**Target minimum direct gap among crystals of space group C2/m**

This record asks which of 13 crystals of space group C2/m has a minimum direct gap of 1.36 eV, to within 0.10 eV. The minimum direct gap is calculated for one candidate at a time with LDA in CP2K 2026.2. Earlier calculations give the following values of volume per atom for the candidates:

<table>
<tr><th>candidate</th><th>volume per atom (Å³)</th></tr>
<tr><td>Y2Sc2InN5</td><td>12.42</td></tr>
<tr><td>Mo2SeS3</td><td>17.62</td></tr>
<tr><td>Ga3Te2Se</td><td>27.67</td></tr>
<tr><td>Sc4GeO8</td><td>11.42</td></tr>
<tr><td>Al5InN6</td><td>8.85</td></tr>
<tr><td>MgP2O6</td><td>10.84</td></tr>
<tr><td>B2PN</td><td>11.90</td></tr>
<tr><td>Ga4GeO8</td><td>10.72</td></tr>
<tr><td>Mg2ZnC3N6</td><td>10.49</td></tr>
<tr><td>Ge3PbO8</td><td>10.01</td></tr>
<tr><td>Y2ScAl2N5</td><td>11.43</td></tr>
<tr><td>Si4Ge</td><td>19.96</td></tr>
<tr><td>AlGaO3</td><td>9.85</td></tr>
</table>

For crystals of space group C2/m, earlier results link a larger volume per atom to a smaller minimum direct gap in most cases, so candidates were chosen with this in mind.

1. Starting with Al5InN6, the calculated minimum direct gap is 3.26 eV.
2. With the result too high, the next choice is Y2Sc2InN5, which has a larger volume per atom (12.42 Å³). The calculation gives 1.17 eV.
3. Draw a straight line through the last two results. It reaches the target near a volume per atom of 12.10 Å³. The closest remaining candidate is B2PN (11.90 Å³), and it gives 0.99 eV.
4. The rule of thumb fails for B2PN: its result is further from the target than before. Volume per atom therefore cannot be the only factor, and the search continues. To bring the value up, a candidate with a smaller volume per atom is needed. Mg2ZnC3N6, whose volume per atom is 10.49 Å³, gives 3.13 eV.
5. On a linear estimate the target corresponds to a volume per atom of about 11.66 Å³. Among those left, Y2ScAl2N5 lies closest with 11.43 Å³. Its result is 1.35 eV.

The search ends with this crystal, whose result is within the tolerance.